Using PBEsol in GPAW, we search for the share of W replaced by Ti at which the density of W (bcc) comes to 12.493 g/cm³, allowing a deviation of 0.700 g/cm³. We can run the calculation only at 0, 25, 50, 75 and 100 %.

The first run, at 75 %, gives 8.532 g/cm³.

We are below the target but cannot yet tell which way to move, so we calculate at 50 % as well. This gives 12.414 g/cm³.

This lies within the tolerance, and the search ends after two runs.